The question was at which thickness of a film with (111) faces the mean nearest-neighbour distance of Mg2Si (antifluorite) would reach 2.7122 Å, within 0.0010 Å. Calculations with r2SCAN in VASP were used to answer it. Calculations could be performed at 3.7, 7.3, 11 and 14.6 Å, and at these settings alone.

A first run was made at 7.3 Å. It gave 2.7001 Å. The value was too low. Since one run alone did not indicate the direction, a second one followed at 3.7 Å, giving 2.6921 Å. The value had moved away from the target, so the next run went the other way, to 14.6 Å, and gave 2.7119 Å. This lay within the tolerance of the target, and the search ended there after three runs.